### Finding the pressure at which K2ScTlBr6 (Fm-3m) reaches a target minimum direct gap

Target: a minimum direct gap of 2.66 eV for K2ScTlBr6 (Fm-3m), with a tolerance of 0.06 eV. We vary the pressure and calculate each case with HSE06 in VASP. We used structures already relaxed with PBEsol and did not relax them again. Only 0, 2, 4 and 8 GPa are possible settings for a run here.

We start at 0 GPa and get 3.83 eV. The first run used an end of the available range and gave a value above the target. Only settings on one side remain, so 4 GPa is run next. It gives 3.11 eV.

Drawing a line through the last two points puts the target near 6.5 GPa. We take 8 GPa, the closest option, and get 2.63 eV. The result matches 2.66 eV within the tolerance, which ends the search after three runs.